To find which of 11 crystals that contain indium has an elastic constant C11 of 70 GPa within 9 GPa, candidates are calculated singly with SevenNet-0+D3(BJ) in SevenNet.

For each candidate, the formation energy is known from earlier calculations:

\begin{tabular}{lr}
\hline
candidate & formation energy (eV/atom) \\
\hline
Ga7InSe7S (P3m1) & -0.58 \\
GaInSe2 (P-6m2) & -0.52 \\
GaInTe2 (P-6m2) & -0.29 \\
AlGaIn2Se6 (P-6m2) & -0.51 \\
Ga2InBiO6 (P-3m1) & -1.68 \\
InCdAsTe (R3m) & -0.23 \\
ScAlInN3 (P3m1) & -1.01 \\
AlGaIn2O6 (P-6m2) & -2.11 \\
GaInS2 (P-6m2) & -0.64 \\
Y6ScInN8 (R-3m) & -1.64 \\
ScInN2 (I4\_1/amd) & -1.00 \\
\hline
\end{tabular}

The choice among crystals that contain indium is guided by earlier results. Within crystals that contain indium, a higher formation energy mostly comes with a lower elastic constant C11.

First, Ga2InBiO6 is calculated: 207 GPa. Since the value is above the target, ScInN2 is chosen for its higher formation energy of -1.00 eV/atom. Its result is 293 GPa. Against expectation, ScInN2 gives a value further from the target. The formation energy is not the whole story, and further candidates follow. Since the value is above the target, InCdAsTe is chosen for its higher formation energy of -0.23 eV/atom. Its result is 56 GPa. A straight line through the last two points suggests a formation energy of about -0.28 eV/atom, so GaInTe2, with -0.29 eV/atom, is next. It gives 52 GPa. Contrary to the rule, GaInTe2 leads away from the target. The formation energy alone does not decide the outcome, and the search continues. Since the value is below the target, AlGaIn2Se6 is chosen for its lower formation energy of -0.51 eV/atom. Its result is 70 GPa. This is the crystal that was looked for, and the search ends.